Which strain along [111] under uniaxial stress brings the mean nearest-neighbour distance of W (bcc) to 2.7401 Å, within 0.0030 Å, can be answered with PET-OMat-S calculations in UPET, and that is what was done here. The choice is restricted to -2.25, -1.5, -0.75 and 0 %, since those are the only settings at which runs can be made.

The first run, at -1.5 %, gives 2.7177 Å. At this point the result is too low. We know that stretching a crystal usually moves its atoms apart, so the search moves to -0.75 %, and that run gives 2.7384 Å. That falls within the tolerance, so no further runs are needed.